The aim is to locate the strain along [001] under uniaxial stress for which SnSiO4 (Cmmm) has a minimum direct gap of 2.634 eV, accurate to 0.005 eV, and GPAW calculations at the r2SCAN level serve this purpose. The structures had been optimised beforehand with PBE, a different method from that of the present calculations. In practice this question can only be addressed at -1, -0.5, 0, +0.5 and +1 %, since these are the only settings at which runs are possible.

Starting at 0 %, one obtains 2.583 eV. The result falls short of the target, but one run alone does not reveal which way to move, so a further calculation at -0.5 % follows and gives 2.607 eV. On a linear estimate the target lies at about -1.06 %, and at -1 %, the nearest setting available, one obtains 2.631 eV. The result is therefore close enough to the target, and the search concluded after three runs.